For Y2O3 (P-3m1), the biaxial strain in the (0001) plane was sought at which the volume per atom equalled 13.44 Å³ to within 0.01 Å³. All runs used PBEsol in the unnamed code. Runs were possible only at 0, +0.8, +1.6 and +2.4 %.

Run one was done at 0 % and gave 13.25 Å³. The last result was too low. The next setting, +1.6 %, was chosen on the side indicated by the fact that stretching a crystal usually gives it more volume. It gave 13.43 Å³. The result met the target of 13.44 Å³ within the tolerance, so no further runs were made.